WGeO5 (I4mm): matching a target minimum direct gap by adjusting the pressure

Using CP2K 2026.2 with PBE, we search for the pressure at which WGeO5 (I4mm) has a minimum direct gap of 2.26 eV, to within 0.02 eV. Runs can be done at 0, 2, 4 and 8 GPa, but not at any setting in between or beyond.

The first run, at 0 GPa, gives 2.13 eV. Starting at one end of the range gave a value below what we want. From here the search can only go one way, so we try 2 GPa. The result is 2.26 eV. That falls close enough to 2.26 eV, and the search is done.